Objective: identify which of 9 crystals that contain manganese has a net spin moment per atom of 0.36 μB, within 0.04 μB. The net spin moment per atom is calculated for one candidate at a time with PW91 in VASP 6.6.1. The crystal structures were relaxed beforehand with PBE. The candidates and their density of states near the Fermi level, as obtained in earlier calculations:

| candidate | structure | DOS within 0.2 eV of the Fermi level (states/eV per atom) |
|---|---|---|
| MnFeCo6 | Fm-3m | 1.59 |
| MnFeNi3Pt3 | P4mm | 0.79 |
| MnCrB8 | C2/m | 0.18 |
| MnFeNi6 | P4/mmm | 0.79 |
| MnCoNi3Pt3 | P4mm | 1.22 |
| TiMnCo2 | Heusler | 0.50 |
| Sc2MnSiN4 | P-6m2 | 0.25 |
| MnNi3Pt3Ru | P4mm | 1.41 |
| MnFePd6 | Fm-3m | 0.87 |

For crystals that contain manganese, earlier results indicate that density of states near the Fermi level and net spin moment per atom mostly rise together: a higher density of states near the Fermi level goes with a larger net spin moment per atom. This relation is used to select candidates. Starting with MnFeNi3Pt3, the calculation yields a net spin moment per atom of 1.17 μB. The value is too high. Sc2MnSiN4, with its lower density of states near the Fermi level of 0.25 states/eV per atom, is calculated next and yields 0.53 μB. To lower the result, MnCrB8 is chosen, whose density of states near the Fermi level is lower (0.18 states/eV per atom). Its value is 0.06 μB. Outcome: no match. Expected range of density of states near the Fermi level, derived from the results so far and the search rule: 0.18 states/eV per atom to 0.25 states/eV per atom. Untried candidates within this range: none. Closest computed value: 0.53 μB, for Sc2MnSiN4. Runs performed: three runs.